To determine the biaxial strain in its plane at which TaTe2 (single layer) attains a maximum zone-centre phonon frequency without LO shift of 164.38 cm⁻¹, within 2.00 cm⁻¹, a series of CHGNet 0.3.0 calculations was carried out in the chgnet package. Only the settings 0, +1.5, +3 and +4.5 % can be examined, as the runs are restricted to these values.

Starting at 0 %, the calculation gives 142.98 cm⁻¹. With the first run placed at one end of the range of settings and its result too low, the remaining candidates all lay on one side, and the following run, at +1.5 %, gave 153.32 cm⁻¹. According to a linear estimate from the last two runs, the target lies near +3.1 %. At +3 %, the nearest setting available, the calculation yields 164.23 cm⁻¹. This lies within the tolerance, and the search ended there.